Runs with MEAM in LAMMPS 22 Jul 2025 were made to find the strain along [110] under uniaxial stress at which Ni3Pd (P4/mmm) had a volume per atom of 11.989 Å³, within 0.004 Å³. Calculations could be carried out only at -3.6, -2.4, -1.2 and 0 %.

The first run, at 0 %, gave 12.044 Å³. The current value was too high, and stretching a crystal usually gives it more volume. Accordingly, -1.2 % was chosen as the next setting. Its run gave 12.014 Å³.

The last two runs, joined by a straight line, pointed to about -2.2 %. At -2.4 %, the closest available setting, the result was 11.987 Å³. This met the target: at -2.4 % the value was 11.987 Å³, after three runs in total.

For reference, the runs described above are listed below in the order in which they were made.

```
strain (%)  volume per atom (Å³)
0                         12.044
-1.2                      12.014
-2.4                      11.987
```